**Picking a crystal by its shear modulus: a look at crystals that contain molybdenum**

We are looking for a crystal with a shear modulus of 177.3 GPa, within 5.0 GPa, among 8 crystals that contain molybdenum. The shear modulus of each candidate is calculated with PBEsol in the unnamed plane-wave code, one by one. Previous calculations provide a starting point: the formation energy of each candidate, shown here.

| candidate | structure | formation energy (eV/atom) |
|---|---|---|
| NbMoSi4 | C2/m | -0.579 |
| HfVMoC2 | R3m | -0.506 |
| MoP2 | Cmc2_1 | -0.637 |
| HfTaMo4 | Cmmm | -0.141 |
| TiMo2CN2 | P-6m2 | -0.907 |
| VMo | CsCl type | -0.128 |
| HfMoCN | P3m1 | -0.702 |
| VMoN2 | Imm2 | -0.975 |

Earlier results for crystals that contain molybdenum offer a useful guide: those with a higher formation energy mostly have a lower shear modulus.

First up is TiMo2CN2, and its shear modulus is 238.3 GPa.

The result is above the target, so we turn to a crystal with a higher formation energy, namely NbMoSi4 (-0.579 eV/atom), which gives 155.7 GPa.

A linear estimate from the last two results points to a formation energy near -0.665 eV/atom. Of those still untested, MoP2 is closest at -0.637 eV/atom, and it comes out at 135.9 GPa.

The result for MoP2 moved away from the target, against the rule of thumb, so the formation energy is not all that counts. The search goes on. Since the value falls short, we look for a lower formation energy and choose HfMoCN, with -0.702 eV/atom. Its result is 178.1 GPa.

This is the crystal we were looking for.